The aim is to find the biaxial strain in the (001) plane at which WMo3Te4S4 (Pm) has an in-plane stress of 3.0 GPa, to within 0.6 GPa. I use rev-vdW-DF2 in VASP. The settings I can compute are limited to -3, -1.5, +1.5 and +3 %.

I start at +3 % and obtain 5.3 GPa. So far the result is too high. Because more stretching needs more tensile stress, the next run used −1.5 %. It gives −3.1 GPa. Fitting a straight line to the last two runs, I expect the target near +1.8 %. The run at +1.5 %, the nearest option, gives 2.8 GPa. That is within the tolerance, so the search ends here.

Table of runs, in order of execution:

```
strain (%)  in-plane stress (GPa)
3                             5.3
−1.5                         −3.1
1.5                           2.8
```